Finding the biaxial strain in the (110) plane that gives ZnHg4Te5 (I-4m2) the volume per atom we want

We run SIESTA with AM05 on ZnHg4Te5 (I-4m2) and change the biaxial strain in the (110) plane until the volume per atom lands on 34.81 Å³, within 0.03 Å³. Here the calculations cover 0, +0.75, +1.5 and +2.25 % and no other settings.

We begin with +2.25 %, which gives 35.16 Å³. Right now we are too high. Here the physics helps: stretching a crystal usually gives it more volume. That points us to +0.75 %, which gives 34.83 Å³. This one lands close enough to 34.81 Å³, inside the tolerance, and the search ends.